The goal is a mean nearest-neighbour distance of 2.384 Å for Zn5CdSeS5 (P3m1), within 0.002 Å, by adjusting the biaxial strain in the (11-20) plane. The runs below were done with Stillinger-Weber in LAMMPS 22 Jul 2025. Of all the settings one might want, only -2, -1, 0, +1 and +2 % can actually be computed.

The first calculation is at 0 % and yields 2.364 Å.

Here it helps to recall that stretching a crystal usually moves its atoms apart. The value is currently too low, so the next run uses +1 % and gives 2.374 Å.

The linear estimate from the last two runs is about +2.0 %. The nearest setting I can use is +2 %, and it gives 2.383 Å.

This result is close enough to 2.384 Å, and the search ends after three runs.